**Pressure required for a target volume per atom in GeS (rock salt)**

Task: find the pressure at which the volume per atom of GeS (rock salt) reaches 17.927 Å³, within 0.100 Å³. Calculations with PET-OMAD-S in UPET answer this. Permitted settings for the runs are 0, 5, 10 and 15 GPa. Intermediate values are not available.

Starting at 0 GPa gives 19.038 Å³. The current value is too high, and pressure lowers the volume per atom. The search therefore moves to 5 GPa. The result there is 17.860 Å³. This is close enough to 17.927 Å³. The search is complete. Exactly 17.927 Å³ corresponds to roughly 4.72 GPa, by interpolation between the runs.